## Finding a target ionisation energy within films with (110) faces

Task: among 11 films with (110) faces, find one with an ionisation energy of 7.021 eV, within 0.070 eV. The ionisation energy is calculated one candidate at a time with r2SCAN in VASP. Candidates and their mean nearest-neighbour distance, from earlier calculations:

| candidate | crystal structure | film | mean nearest-neighbour distance (Å) |
|---|---|---|---|
| Li2SiO3(110) | Cmc2_1 | 4.6 Å | 1.67 |
| Ga2InP3(110) | Cmc2_1 | 11.6 Å | 2.37 |
| SnS2(110) | I-42d | 7.8 Å | 2.34 |
| SiO2(110) | C222_1 | 13.2 Å | 1.58 |
| TaAlO4(110) | I4_1md | 6.9 Å | 1.87 |
| MgZnSe2(110) | I-42d | 4.1 Å | 2.40 |
| HfO2(110) | I4_1/amd | 5.6 Å | 1.95 |
| ZnO(110) | rock salt | 6.0 Å | 2.01 |
| LiGaSe2(110) | I-42d | 6.2 Å | 2.38 |
| Zn2CdO3(110) | Cmc2_1 | 10.1 Å | 1.97 |
| InCuSe2(110) | I-42d | 8.2 Å | 2.42 |

Earlier results for films with (110) faces show that a larger mean nearest-neighbour distance mostly goes with a lower ionisation energy. This guides the choice. InCuSe2(110) comes first, with an ionisation energy of 5.160 eV. Below target, so TaAlO4(110) is chosen for its smaller mean nearest-neighbour distance of 1.87 Å. It yields 8.290 eV. Joining the last two results by a straight line points to a mean nearest-neighbour distance of roughly 2.09 Å. ZnO(110) lies nearest with 2.01 Å and yields 5.332 eV. A straight line through the last two results puts the target at a mean nearest-neighbour distance of about 1.93 Å. Closest among those left is HfO2(110) (1.95 Å), which gives 6.993 eV. This is the crystal that was looked for.